Adjusting the strain along [1-100] under uniaxial stress to set the volume per atom of Te (P3_121)

To determine at which strain along [1-100] under uniaxial stress the volume per atom of Te (P3_121) comes to 32.180 Å³ (within 0.020 Å³), we performed a series of PBE+D3(BJ) calculations with VASP 6.6.1. Runs can be carried out only at 0, +1, +2 and +3 %, with no intermediate settings.

The first run, at 0 %, gives 32.036 Å³. So far the value is too low. It is known that stretching a crystal usually gives it more volume, and the search therefore continues with +1 %, for which we obtain 32.184 Å³.

The target is met at +1 %, where we obtain 32.184 Å³, after a total of two runs. Interpolation between the runs places the setting for exactly 32.180 Å³ at roughly +0.97 %.